**Search over biaxial strain in the (11-20) plane for a target density of GaAlN2 (R-3m)**

This section finds the biaxial strain in the (11-20) plane giving GaAlN2 (R-3m) a density of 5.75 g/cm³, within 0.01 g/cm³, using PBEsol calculations in VASP. Calculations are available only at -1, 0, +1 and +2 %.

The first run, at 0 %, gives 5.85 g/cm³. Value so far: too high. Physically, stretching a crystal usually lowers its density. The search therefore moves to +2 %, with the result 5.66 g/cm³. A straight line through the last two runs reaches the target at about +1.1 %. The nearest available setting is +1 %, which gives 5.75 g/cm³. The result matches 5.75 g/cm³ within the tolerance. The search ends after three runs.

The runs described above are listed below in the order in which they were made.

| strain (%) | density (g/cm³) |
|---|---|
| 0 | 5.85 |
| 2 | 5.66 |
| 1 | 5.75 |